Searching crystals of three elements for a target refractive index

Among 13 crystals of three elements, one with a refractive index of 2.137 to within 0.020 is sought. Each candidate in turn is calculated with LDA in VASP 6.6.1. All structures used here had first been relaxed with r2SCAN.

For each candidate the band gap is already known from earlier work of this kind and appears in the table that follows.

```
candidate          band gap (eV)
HfGeO4 (I4_1/amd)            4.2
YAuO2 (R-3m)                 2.6
SiC2N4 (Pn-3m)               4.2
CaSnO3 (R-3)                 3.1
AgPN2 (I-42d)                1.9
HfSnO4 (Pnc2)                3.0
ZnSnO3 (R-3)                 1.5
Hf3SnO8 (Immm)               2.6
LiTaO3 (R3c)                 3.8
Mg6Se5S (P-62m)              2.3
HfSiS4 (I4_1/amd)            1.6
MgSnO3 (R-3)                 2.8
CaPbO3 (R-3)                 1.6
```

The choice of candidates rests on earlier results for crystals of three elements: in these, a larger band gap usually comes with a lower refractive index.

The search starts with CaSnO3, which gives 1.948.

This is too low, so a crystal with a smaller band gap comes next: Hf3SnO8, with a band gap of 2.6 eV. It gives 2.148.

With this result the search is complete after two runs, and this crystal is the one sought.